**A target density among crystals of space group P-3m1**

The aim is to find, among 11 crystals of space group P-3m1, one with a density of 3.817 g/cm³, within 0.200 g/cm³. Candidates are calculated one after another with r2SCAN+rVV10 in the unnamed code. For each candidate, the mean atomic mass is already available:

```
candidate   mean atomic mass (u)
TiSnS4                        49
VSnSe4                        81
MgNb2Pb3O9                    65
SrCaCu2P2                     53
HgSnPb4Te6                   159
HfSnSe4                      102
HfTl4SnF12                    75
FeH2O2                        18
BiTe                         168
Al3CoNi2                      43
NiPtO4                        53
```

The search relies on a trend seen in earlier results for crystals of space group P-3m1. Those with a higher mean atomic mass mostly have a higher density. For a start, HgSnPb4Te6 is taken. Its density is 8.128 g/cm³. Too high. The search moves to a lower mean atomic mass and takes Al3CoNi2 (43 u). Its result is 6.175 g/cm³. The value lies above the target, so the next candidate needs a lower mean atomic mass. FeH2O2, with 18 u, gives 3.691 g/cm³. The result meets the target value 3.817 g/cm³. This crystal is the one sought, found after three runs.